### Finding the pressure at which Si2GeC (P3m1) reaches a target density

The question is at which pressure the density of Si2GeC (P3m1) reaches 3.9 g/cm³, within 0.1 g/cm³. We answer it with PET-OMAD-S calculations in UPET. Any run has to use one of 0, 4, 8 and 16 GPa. Settings in between are not available.

The first calculation is at 8 GPa, and it gives 4.3 g/cm³.

The current value is too high, and pressure raises the density. So the next run uses 0 GPa. The result is 3.9 g/cm³. The result matches 3.9 g/cm³ within the tolerance, which ends the search after two runs.